At which strain along [11-20] under uniaxial stress does the band gap of MgTe (wurtzite) come to 2.377 eV, within 0.005 eV? This was answered with PBEsol calculations in the unnamed code. Runs were possible only at -3, -2, -1 and 0 %.

At -2 %, the first run gave 2.339 eV. Too low, but one point did not fix the direction. A second run at 0 % gave 2.388 eV. The runs at -2 % and 0 % fell on either side of the target. A run at -1 %, between the two, gave 2.376 eV. This was within the tolerance, and the search for 2.377 eV ended after three runs.